# Matching a wanted band gap within a set of crystals of space group Immm

This brief records a search among 11 crystals of space group Immm for a band gap of 6.6 eV (tolerance 0.3 eV). Each candidate is calculated in turn with VASP at the r2SCAN+D3(BJ) level. The geometries were not optimised in these runs but taken from relaxations performed with PBEsol. Each candidate is listed below together with its known mean atomic mass.

```
candidate,mean atomic mass (u)
Li2AgCl3,38.02
EuZnSn,112.02
Si2GeSnO8,31.29
Na3BrCl2,36.63
Au8S,178.65
Ca2CuO3,31.95
K5Br2Cl3,46.16
Sr2CaF6,36.59
Li3BrCl2,28.60
Cs5Br2Cl3,93.07
EuZnGe,96.66
```

For crystals of space group Immm, previous results indicate that the band gap is mostly smaller where the mean atomic mass is higher. The choice of candidates is guided accordingly. Ca2CuO3 is calculated first. Its band gap is 0.0 eV. Since the value falls short of the target, the next candidate has a lower mean atomic mass. This is Li3BrCl2 (28.60 u), which yields 6.5 eV. With this result inside the tolerance, the crystal is identified and the search stops.